Which of 10 crystals that contain oxygen has a mean nearest-neighbour distance of 2.1030 Å, within 0.0400 Å? I calculate the mean nearest-neighbour distance with r2SCAN+D3(BJ) in VASP, one candidate at a time.

As a guide, here is the known mean atomic mass of each candidate.

```
candidate  structure  mean atomic mass (u)
Bi2Se2O       P4/nmm                118.38
H2SeO3            P1                 21.50
Hg3SO6        P3_121                 72.98
CoO2       CdI2 type                 30.31
CsLaGe2O6     P4/mmm                 51.31
AlHO2         Cmc2_1                 15.00
ScAgO2        P4/mmm                 46.21
As3H5O10         P-1                 21.66
BaPbO2        Pmc2_1                 94.13
Ga2CdSnO6      P-3m1                 46.66
```

Earlier results for crystals that contain oxygen show that those with a higher mean atomic mass mostly have a larger mean nearest-neighbour distance. I use this to guide my choice.

1. First I calculate Ga2CdSnO6, which gives 1.9565 Å.
2. That is too low, so I turn to a crystal with a higher mean atomic mass: CsLaGe2O6, whose mean atomic mass is 51.31 u. It gives 2.0934 Å.

So this is the crystal the search was after, and I stop here.